**Which biaxial strain in the (001) plane gives the in-plane stress we want for ZrTiGe (Cmcm)**

Goal: find the biaxial strain in the (001) plane that brings the in-plane stress of ZrTiGe (Cmcm) to 2.88 GPa, give or take 0.60 GPa. Method: RPBE, code: the unnamed code. Calculations can be done at -2.4, -1.2, +1.2 and +2.4 %, and at no other setting.

Starting point: -2.4 %, which gives -6.28 GPa. The current result is too low. It helps to recall that more stretching needs more tensile stress. Following that, we moved to +1.2 %, with a result of 2.69 GPa. This is within the tolerance, and the search is complete after two runs.